Choosing the pressure that gives Al4In3As4P3 (R3m) a target mean nearest-neighbour distance

Suppose we need Al4In3As4P3 (R3m) with a mean nearest-neighbour distance of 2.4421 Å, within 0.0020 Å. Which pressure achieves this? Calculations with PET-OMAD-S+D3(BJ) in UPET 0.3.1 will tell. Calculations are available only at the following settings: 0, 1.5, 3 and 4.5 GPa.

To start, we try 0 GPa, which gives 2.4572 Å. The value so far is too high. Because pressure usually brings the atoms closer together, the next setting should lie on the side this indicates, so we try 3 GPa. It gives 2.4262 Å.

The linear estimate from the last two runs is about 1.5 GPa. Taking the nearest setting, 1.5 GPa, we find 2.4409 Å. Here the result meets the target within the tolerance, and the search is complete after three runs.